For Co4SiGe7 (C2), we look for the strain along [100] under uniaxial stress that gives a transverse strain of 0.21 %, to within 0.04 %. Each run is a PBE calculation in VASP 6.6.1. The choice is restricted to -1.5, -0.75, +0.75 and +1.5 %, since these are the only settings at which a run can be made.

The first run, at −1.5 %, gives 0.41 %. So far the value is too high. Physics gives a clear hint here: a crystal that is stretched in one direction usually shrinks across it. Following that hint, we move to +0.75 % and obtain −0.19 %. A linear estimate from the last two runs puts the target near −0.75 %. The nearest setting we can use is −0.75 %, and it gives 0.20 %. This meets the tolerance, and no further runs are needed.

Here are all the runs from this section, arranged in the order in which they were performed.

| strain (%) | transverse strain (%) |
|---|---|
| −1.5 | 0.41 |
| 0.75 | −0.19 |
| −0.75 | 0.20 |